At which pressure does the mean nearest-neighbour distance of SrZrO3 (cubic perovskite) come to 2.220 Å, within 0.001 Å? This question is addressed by PBEsol calculations performed with CP2K. No settings other than 0, 1.5, 3 and 6 GPa were included in the calculations.

Starting at 1.5 GPa, we obtain 2.239 Å.

The result to date is too high. It is established that pressure usually brings the atoms closer together, so the search continues with 6 GPa, for which a value of 2.220 Å is obtained.

This value meets the target within the tolerance, and no further calculations are required.